Calculations with SevenNet-0 in SevenNet 0.13.0 were run on one candidate at a time to find which of 11 crystals that contain niobium had a formation energy of -2.3302 eV/atom, within 0.1000 eV/atom.

Values of mean atomic mass, available in advance for all candidates, are listed here.

| candidate | mean atomic mass (u) |
|---|---|
| NbAlO4 (P2_1/c) | 30.6 |
| Sr2NbRuO6 (P4/mmm) | 46.5 |
| Na2TaNbO6 (R-3) | 41.6 |
| TaNbCo2 (P4/mmm) | 97.9 |
| TiNbCo2 (Pmm2) | 64.7 |
| Rb2NbAsP (Immm) | 73.9 |
| ZrHfNb2N4 (P2/m) | 63.9 |
| ZrHfNb2W2 (Imm2) | 137.2 |
| KNaTaNbO6 (Pmmm) | 43.2 |
| Li4TaNb2BiO12 (R3) | 39.8 |
| Ba4ZrHfNb2O12 (P4/mmm) | 59.8 |

For crystals that contain niobium, earlier results indicated that formation energy mostly rose with mean atomic mass, with a higher mean atomic mass giving a higher formation energy. Candidates were chosen accordingly.

1. The search began with Rb2NbAsP, whose formation energy came out as -0.2172 eV/atom.
2. Being too high, the value called for a crystal with a lower mean atomic mass. NbAlO4, at 30.6 u, was chosen and gave -2.6004 eV/atom.
3. A straight line through the last two results put the target at a mean atomic mass of about 35.5 u. Of the remaining candidates, Li4TaNb2BiO12 came nearest, with 39.8 u, and it gave -2.2351 eV/atom.

With a result within the tolerance around the target of -2.3302 eV/atom, this crystal was taken as the match after three runs.